We look for the biaxial strain in the (0001) plane at which InN (wurtzite) has a volume per atom of 16.271 Å³, within 0.010 Å³. All runs use PBE in GPAW. At present, runs can be done only at 0, +0.5, +1 and +1.5 %.

We start at 0 % and obtain 15.966 Å³.

The value so far is too low. Since stretching a crystal usually gives it more volume, the next run used +1 %, which gave 16.166 Å³.

By a straight line through the last two points, the target lies near +1.52 %. At +1.5 %, the closest available, the result is 16.265 Å³.

16.265 Å³ at +1.5 % meets the target of 16.271 Å³. Total: three runs.